## Finding a target band gap among crystals of space group P4_2/mnm

I looked for a crystal with a band gap of 0.71 eV, within 0.10 eV, among 9 crystals of space group P4_2/mnm, working through them one at a time with LDA in GPAW 26.7.0.

The mean atomic mass was known beforehand for all candidates, and I have listed it in the table below.

| candidate | mean atomic mass (u) |
|---|---|
| Ga3Ru | 77.6 |
| TiO2 | 26.6 |
| AlAs | 51.0 |
| AlN | 20.5 |
| MgO | 20.2 |
| BeO | 12.5 |
| AlP | 29.0 |
| AlSb | 74.4 |
| ZnO | 40.7 |

The choice was guided by earlier results for crystals of space group P4_2/mnm, where those with a higher mean atomic mass mostly have a smaller band gap.

For AlP, the first one I calculated, the result was 1.65 eV. That is too high, so next I took a crystal with a higher mean atomic mass: ZnO, whose mean atomic mass is 40.7 u. It gave 0.78 eV. This is therefore the crystal the search was meant to find, reached after two runs.